## ZrO2 (fluorite): setting the maximum zone-centre phonon frequency without LO shift by pressure

For ZrO2 (fluorite), we search for the pressure that gives a maximum zone-centre phonon frequency without LO shift of 552.86 cm⁻¹, with a tolerance of 0.80 cm⁻¹. The calculations use SevenNet-0 in SevenNet 0.13.0. You can pick from 0, 2, 4 and 6 GPa, and no other settings are possible for the runs.

We start at 6 GPa and get 568.48 cm⁻¹. The first run used the setting at one end of the range, and its result was already too high. That leaves only the settings on one side, so the next run uses 2 GPa, which gives 557.99 cm⁻¹. A straight line through the last two runs reaches the target at about 0.0 GPa. The nearest setting available is 0 GPa, which gives 552.57 cm⁻¹. This is within the tolerance of the target, so the search stops here.